The share of Se replaced by Te at which the formation energy of GaAg2BSe4 (I-4) equals -0.01 eV/atom within 0.01 eV/atom is sought. Calculations are carried out with PBEsol in the unnamed code. Calculations can be performed only at 0, 25, 50, 75 and 100 %.

The first run is made at 75 % and gives -0.06 eV/atom.

The value obtained so far lies below the target. To determine the direction in which to proceed, a run at 25 % is added, and -0.17 eV/atom is obtained.

The last two runs are joined by a straight line, which meets the target at roughly 98 %. A run at 100 %, the nearest available setting, yields -0.01 eV/atom.

This result is accepted as within the tolerance, and the search is concluded.

A complete record of the runs is given in the following table, ordered as they were performed.

```
share replaced (%)	formation energy (eV/atom)
75	-0.06
25	-0.17
100	-0.01
```